## Finding the pressure that gives Mg2GeO4 (spinel) a chosen band gap

My aim was to find the pressure for which the band gap of Mg2GeO4 (spinel) comes to 3.37 eV with an accuracy of 0.02 eV. I did this with optB88-vdW in CP2K. I could only run the calculations at 0, 3, 6 and 9 GPa.

For a starting point I chose 0 GPa. This gave 3.09 eV. I began with the extreme setting, but the value it gave was too low. All remaining settings lay on one side of it. With 3 GPa I obtained 3.23 eV. A straight line through the last two runs reaches the target at about 6.0 GPa. The nearest setting I could use was 6 GPa, and it gave 3.36 eV. Because this result is within the tolerance of the target, I did not need any further runs.